**The pressure at which NaCl (rock salt) attains a chosen mean nearest-neighbour distance**

Here the question is at which pressure the mean nearest-neighbour distance of NaCl (rock salt) comes to 2.6587 Å (within 0.0100 Å). Calculations with PBE in CP2K provide the answer. Runs are available at 0, 2, 4, 6 and 8 GPa and at no other settings.

Beginning at 6 GPa, we find 2.6911 Å. The value so far is too high. Since pressure usually brings the atoms closer together, the next run moved to 8 GPa, which gave 2.6571 Å. That result lies within the tolerance, and no further runs were needed. The search took two runs in total.